At which biaxial strain in the (0001) plane does the strain normal to the plane of V2InC (P6_3/mmc) reach -2.7 %, within 0.3 %? This is answered by calculations with SevenNet-l3i5 in SevenNet 0.13.0. Calculations are available only at the following settings: -3, -1.5, +1.5 and +3 %.

At -3 %, the starting point, the result is 2.9 %. So far the value is too high. It is known that a crystal that is stretched in a plane usually gets thinner across it. The search therefore moves to -1.5 %, with the result 1.4 %. The last two results, joined by a straight line, meet the target at about +2.6 %. At +3 %, the available setting closest to this, the result is -2.9 %. Since this value is within the tolerance, no further run is needed. In total, the search took three runs.